Which of the 13 crystals that contain nitrogen reaches a bulk modulus of 43 GPa, within 7 GPa? To answer this, PET-OMAD-S calculations in UPET are run for one candidate at a time. Each candidate's volume per atom, known from earlier calculations, appears in the following table.

| candidate | structure | volume per atom (Å³) |
|---|---|---|
| Ti2VCN2 | Imm2 | 9.17 |
| TiWN2 | P-6m2 | 9.75 |
| Si2SnN4 | P2_1/m | 12.35 |
| Al5P4N | Imm2 | 17.97 |
| YSc3AlN5 | Cm | 11.29 |
| AlN | P4_2/mnm | 10.90 |
| SnN3 | R-3m | 10.73 |
| GaInSbN | Pm | 21.75 |
| Zr2HfTiN4 | P2/m | 11.09 |
| Ti8VAlC3N3 | P3m1 | 11.29 |
| Hf4Mo2CN5 | P-3m1 | 10.91 |
| AlGa3In4N8 | Pm | 13.20 |
| MgHg2N2 | P-3m1 | 13.88 |

Earlier results for crystals that contain nitrogen show that those with a larger volume per atom mostly have a lower bulk modulus, and this guides the choice. For Zr2HfTiN4, the first candidate, the bulk modulus comes out as 247 GPa. Too high. Next comes GaInSbN, whose volume per atom is larger, at 21.75 Å³, and its result is 40 GPa. Thus the crystal being looked for is found after two runs.